Finding the pressure that gives SrZn2Ge2 (I4/mmm) a chosen lattice parameter c

This protocol describes a search for the pressure at which the lattice parameter c of SrZn2Ge2 (I4/mmm) equals 10.498 Å within 0.004 Å. All runs use r2SCAN in GPAW 26.7.0. No settings other than 0, 0.5, 1 and 1.5 GPa can be used for a run.

The starting point is 0 GPa, with a result of 10.524 Å. Known from physics: pressure usually shortens the lattice parameters. With the current value too high, the search moves to 0.5 GPa and obtains 10.498 Å. This lies within the tolerance around the target of 10.498 Å, so the search ends after two runs.